Using UPET with PET-OMat-S, we calculate the longitudinal speed of sound of one candidate at a time until one of the 11 crystals of space group I-4 comes within 0.1 km/s of 3.5 km/s. Earlier calculations provide the volume per atom for all candidates, listed here.

```
candidate	volume per atom (Å³)
Zn2GeSnAs4	24.9
Ge5SnN8	12.3
Li2AlGaTe4	30.7
HfZnCu2S4	20.1
VGaCu2Se4	22.5
Zn2SiGeP4	19.9
Cd2GePbAs4	28.8
LuYV2O8	11.9
Li2BeSnS4	20.0
Be2GeSnAs4	21.6
Hg2GeSnAs4	28.2
```

Earlier results for crystals of space group I-4 show that those with a larger volume per atom mostly have a lower longitudinal speed of sound. We use this to guide the choice.

The first candidate is Zn2GeSnAs4, and its longitudinal speed of sound comes out as 4.4 km/s. Too high. We therefore choose Cd2GePbAs4, with a larger volume per atom of 28.8 Å³, and obtain 3.5 km/s. This result agrees with 3.5 km/s within the tolerance, and the search ends with this crystal after two runs.